Runs with PBEsol in VASP search for the share of Zn replaced by In that brings the lattice parameter b of Zn4SeS3 (Pm) to 3.8313 Å, within 0.0030 Å. At 0, 6.25, 12.5 and 25 % a run is possible, and at no other setting.

A first calculation at 25 % returns 3.8924 Å.

Already at an end of the range, the first run gave a value that is too high. That leaves settings on one side only. Next is 6.25 %, which gives 3.8629 Å.

That step moved toward the target, not far enough. A run at 0 % yields 3.8319 Å.

That is within the tolerance of the target, so the search ends.